### Finding the pressure at which Al7As2P3N2 (Cm) reaches the wanted lattice parameter c

The question is at which pressure the lattice parameter c of Al7As2P3N2 (Cm) reaches 10.951 Å, within 0.010 Å. I answer it with PET-MAD-S 1.6+D3(BJ) calculations in UPET. Keep in mind that the setup allows 0, 1.5, 3 and 6 GPa and nothing else.

Starting at 3 GPa, I get a value of 10.823 Å. At this point the result is too low, and pressure usually shortens the lattice parameters. That points to 0 GPa, and the run there gives 10.949 Å. It falls within the tolerance, which ends the search after two runs.